For Al2RuMo5 (P-4m2), the biaxial strain in the (110) plane giving a mean nearest-neighbour distance of 2.523 Å within 0.001 Å is located with PBEsol calculations in GPAW. Results can be obtained at -1.6, -0.8, 0, +0.8 and +1.6 % and at no intermediate or additional settings.

The calculation at 0 % yields 2.511 Å. It is known that stretching a crystal usually moves its atoms apart. With the current value too low, +0.8 % was therefore chosen next, and 2.518 Å was obtained. Linear estimation from the last two runs gives about +1.37 %. The run is made at +1.6 %, the closest available, with the result 2.523 Å. Since the target is reached within the tolerance, the search is complete.